**Search among films with (001) faces for a target ionisation energy**

Which of 9 films with (001) faces has an ionisation energy of 6.5 eV, within 0.1 eV? The ionisation energy is calculated for one candidate at a time, with PBE in VASP.

Listed below, for each candidate, is the mean nearest-neighbour distance as obtained in earlier calculations.

```
candidate     crystal structure                     film  mean nearest-neighbour distance (Å)
GaN(001)              rock salt                    8.5 Å                                 2.11
SrS(001)              rock salt                   12.1 Å                                 2.99
YTaO4(001)               P2_1/c                   11.3 Å                                 1.98
Ba2TiO4(001)             I4/mmm                    6.7 Å                                 2.22
Hg2As3I(001)               C2/c                    4.2 Å                                 2.60
Na3PSe4(001)            P-42_1c                   11.2 Å                                 2.52
MgSiO3(001)                C2/m                    5.6 Å                                 1.70
TiO2(001)              I4_1/amd                    9.7 Å                                 1.95
RbBr(001)                     –  10 Å, Rb at the surface                                 3.42
```

Earlier results for films with (001) faces show that those with a larger mean nearest-neighbour distance mostly have a lower ionisation energy. This was used to guide the choice of candidates.

The search begins with Hg2As3I(001), which gives 5.0 eV. The last value lies below the target. Moving to a smaller mean nearest-neighbour distance, MgSiO3(001) (1.70 Å) is calculated, and 6.4 eV is obtained. The target of 6.5 eV is matched within the tolerance by this crystal, and the search was closed after two runs.